We want to find the biaxial strain in the (0001) plane at which Ge3Sn3N8 (R3) has a band gap of 0.39 eV, give or take 0.02 eV. To find it, we run PBE+D3 in CP2K. Just so it's clear, the relaxation of the structures was done earlier, with PBE. The set of possible runs is limited to -0.8, 0, +0.8 and +1.6 %.

We start at 0 % and get 0.53 eV. That's too high, but one run doesn't tell us which way to go, so we try +1.6 % next. It gives 0.23 eV. A linear estimate from the last two points puts the target near +0.75 %. So we go to +0.8 %, the closest available setting, and get 0.38 eV. Since this is within the tolerance of the target value, there is no need for another run.